Which of 9 crystals of space group C2 has a minimum direct gap of 3.05 eV, within 0.10 eV? The minimum direct gap is calculated for one candidate at a time with revPBE in Quantum ESPRESSO. All calculations use structures relaxed beforehand with PBE. Below, each candidate appears with its known mean atomic mass.

```json
[
  {"candidate": "TiSiO4", "mean atomic mass (u)": 23.32},
  {"candidate": "Si3Pb2C5", "mean atomic mass (u)": 55.87},
  {"candidate": "HfSiO4", "mean atomic mass (u)": 45.10},
  {"candidate": "LaTa2AlO8", "mean atomic mass (u)": 54.65},
  {"candidate": "ScInSi2O7", "mean atomic mass (u)": 29.81},
  {"candidate": "SnSiO4", "mean atomic mass (u)": 35.13},
  {"candidate": "K4Na4SiGe3As8", "mean atomic mass (u)": 54.69},
  {"candidate": "SiGeO4", "mean atomic mass (u)": 27.45},
  {"candidate": "CdHg2Te3", "mean atomic mass (u)": 149.40}
]
```

In earlier results for crystals of space group C2, those with a higher mean atomic mass were mostly the ones with a smaller minimum direct gap. This is used to pick the next candidate. For SiGeO4, the first candidate, the result is 4.19 eV. Too high. Moving to a higher mean atomic mass, the next choice is K4Na4SiGe3As8 (54.69 u), which yields 0.84 eV. According to a straight line through the last two results, the target corresponds to a mean atomic mass near 36.72 u. SnSiO4, whose mean atomic mass of 35.13 u is closest among those left, yields 3.06 eV. That is close enough to 3.05 eV, so the search stops after three runs.